Among 15 films with (100) faces, a crystal with a minimum direct gap of 2.5 eV, within 0.1 eV, is sought. Each minimum direct gap comes from a PBEsol calculation in the unnamed code, done one candidate after another. Each candidate's mean nearest-neighbour distance, known from earlier calculations, is given in the following table.

```
candidate,crystal structure,film,mean nearest-neighbour distance (Å)
SiGeO4(100),P2_1,13.0 Å,1.632
BiVO4(100),P4/nbm,5.6 Å,1.803
ZnHgSe2(100),Pna2_1,14.3 Å,2.460
KAgSb2S4(100),C2,17.1 Å,2.514
AlCu2BS4(100),I-4,7.6 Å,2.018
Na3VO4(100),I-42m,7.5 Å,1.887
ScZrTaO6(100),P4_2nm,7.2 Å,1.954
ZrHfO4(100),I-4m2,4.0 Å,1.994
KNa2AsO4(100),I-42m,14.3 Å,1.968
GeSn2C(100),Pmn2_1,7.8 Å,2.266
TiO2(100),P2_1/c,14.1 Å,1.881
YNbO4(100),P2_1,15.3 Å,1.995
Ag2SiSe3(100),Cmc2_1,18.0 Å,2.367
HfSnO4(100),Cmmm,13.6 Å,2.023
CdSO4(100),Pmn2_1,13.0 Å,1.609
```

Among films with (100) faces, a larger mean nearest-neighbour distance has mostly gone with a smaller minimum direct gap in earlier results. The search uses this as a guide.

The search begins with AlCu2BS4(100), which gives 1.2 eV. Too low. Next comes BiVO4(100), whose mean nearest-neighbour distance is smaller at 1.803 Å, and it gives 2.4 eV. That value lies within the tolerance, and the search among crystals ends here after two runs.